**The mean nearest-neighbour distance of crystals that contain tungsten and the search for a specified value**

Among 10 crystals that contain tungsten, one with a mean nearest-neighbour distance within 0.030 Å of 2.713 Å is sought. Calculations are performed with r2SCAN in VASP for a single candidate at a time.

As a basis for the selection, the table lists the previously known mean atomic mass of each candidate.

| candidate | mean atomic mass (u) |
|---|---|
| TaW2N3 (P-6m2) | 98 |
| Zr3WO8 (P1) | 49 |
| WMo3N2 (P-4m2) | 83 |
| CrW2O9 (P4/mmm) | 47 |
| W7Mo (C2/m) | 173 |
| TaW3Si8 (P2/m) | 80 |
| Zr2NbWC4 (C2/m) | 63 |
| Cs2WBr6 (Fm-3m) | 103 |
| ZrHfWC (P-6m2) | 116 |
| TaWMoAs3 (Amm2) | 114 |

The choice of candidates is guided by earlier results for crystals that contain tungsten, in which a higher mean atomic mass mostly accompanies a larger mean nearest-neighbour distance.

The search begins with TaWMoAs3, which gives 2.569 Å. This is too low, so a crystal with a higher mean atomic mass is taken next. The choice is ZrHfWC, with a mean atomic mass of 116 u, and it gives 2.412 Å. Contrary to expectation, the result for ZrHfWC moves away from the target. Since the mean atomic mass does not account for everything, the search is continued. As the result falls short of the target, the next candidate should have a higher mean atomic mass. W7Mo, at 173 u, is chosen and yields 2.731 Å. It is thus the crystal that was sought, and the search ends here.